For Mg3ZnO4 (P4/mmm), the question is which strain along [001] under uniaxial stress gives a band gap of 2.63 eV, to within 0.01 eV. It is answered with PBE calculations in VASP 6.6.1. The available settings are limited to -3.6, -2.4, -1.2 and 0 %.

Starting at 0 % gives 2.45 eV. Because the opening run sat at an extreme of the range and fell short, the search can move in one direction only. -1.2 % is next and yields 2.54 eV. Drawing a straight line through the last two results gives about -2.4 %, so the next run is at -2.4 %, the nearest setting. It gives 2.63 eV. That is close enough to 2.63 eV, and the search finishes here.

Each run mentioned above appears in the following table, earliest first.

\begin{tabular}{lr}
\hline
strain (\%) & band gap (eV) \\
\hline
0 & 2.45 \\
-1.2 & 2.54 \\
-2.4 & 2.63 \\
\hline
\end{tabular}